Matching a set band gap within a group of crystals that contain tellurium

Search over 10 crystals that contain tellurium for a band gap of 1.71 eV within 0.08 eV. Method: r2SCANh in VASP 6.6.1, one candidate per run. Each structure was first relaxed with PBE. Already available for all candidates is the mean atomic mass:

```
candidate,structure,mean atomic mass (u)
ZnHgTeSe,P3m1,118
BaTeO4,I4_1/a,55
Hg4TeSe3,P-43m,146
CsRbCa2Y2Te6,Amm2,103
Pb2TeSe,P3m1,155
Mn4TeSe3,Pmm2,73
Sc2PbTe4,Pnma,115
Cd4Te3Se,R3m,114
CdHg4Te5,I-4m2,155
HgTe,zinc blende,164
```

Earlier results for crystals that contain tellurium show that those with a higher mean atomic mass mostly have a smaller band gap. This guides the choice.

The first candidate is Cd4Te3Se, with a band gap of 1.20 eV. Too low, hence Mn4TeSe3, with mean atomic mass 73 u, which is lower. It gives 1.68 eV. This crystal is therefore the answer, found after two runs.